Among 8 crystals that contain tin, which one reaches an elastic constant C12 of 58 GPa, within 3 GPa? Calculations with SevenNet-0 in SevenNet go through them one at a time.

Here is the mean nearest-neighbour distance for each candidate, taken from earlier calculations.

| candidate | structure | mean nearest-neighbour distance (Å) |
|---|---|---|
| ZnHgSn2O6 | R3 | 2.09 |
| Si14GeSn | R3 | 2.38 |
| SnPb3Se4 | P4/mmm | 3.07 |
| KSn2 | cubic Laves | 3.45 |
| Mg4GeSnO8 | P3m1 | 1.93 |
| Si7SnC8 | P3m1 | 1.91 |
| Zr2SnPbO6 | R3m | 2.11 |
| KLaSn2O6 | P4/mmm | 2.21 |

Among crystals that contain tin, a larger mean nearest-neighbour distance has mostly gone with a lower elastic constant C12 in earlier results. That is used here to pick candidates.

We start with ZnHgSn2O6. Its elastic constant C12 comes out at 128 GPa. That is too high, so a crystal with a larger mean nearest-neighbour distance is next: SnPb3Se4, whose mean nearest-neighbour distance is 3.07 Å. It gives 46 GPa. Too low, so the next pick has a smaller mean nearest-neighbour distance. That is Si14GeSn, at 2.38 Å, and it comes out at 52 GPa. That is too low, so a crystal with a smaller mean nearest-neighbour distance is next: KLaSn2O6, whose mean nearest-neighbour distance is 2.21 Å. It gives 75 GPa. The results so far, together with the search rule, narrow the wanted mean nearest-neighbour distance to between 2.21 Å and 2.38 Å. Unfortunately, no candidate left to try falls there, so the search ends here. The closest value we saw was 52 GPa, for Si14GeSn.